Calculations with r2SCAN in VASP 6.6.1 locate the pressure at which the bulk modulus of Te (P3_121) comes to 30.04 GPa, accepting a deviation of 0.90 GPa. We compute this quantity only at 0, 0.5, 1, 1.5 and 2 GPa.

The first run, at 0 GPa, gives 16.27 GPa. The search starts at one end of the range, where the value turns out too low. The remaining settings all lie on one side, and the run with 1 GPa returns 25.23 GPa. From a linear estimate, the target lies at about 1.54 GPa. The nearest setting we can use is 1.5 GPa, and it yields 29.98 GPa. This run satisfies the tolerance and completes the search.